The question is which pressure brings the lattice parameter c of Ti3CrCN3 (Cm) to 5.1333 Å, within 0.0020 Å. Calculations with r2SCAN in the unnamed plane-wave code answer it. The available settings are 0, 1.5, 3, 4.5 and 6 GPa. No others can be run.

Run one is at 0 GPa. It gives 5.1690 Å. The value so far is too high. It is known that pressure usually shortens the lattice parameters. This points to 3 GPa. The run there gave 5.1502 Å. Fitting a straight line to the last two points puts the target at about 5.7 GPa. The run at 6 GPa, the nearest option, gives 5.1332 Å. This matches the target within the tolerance. The search ends here.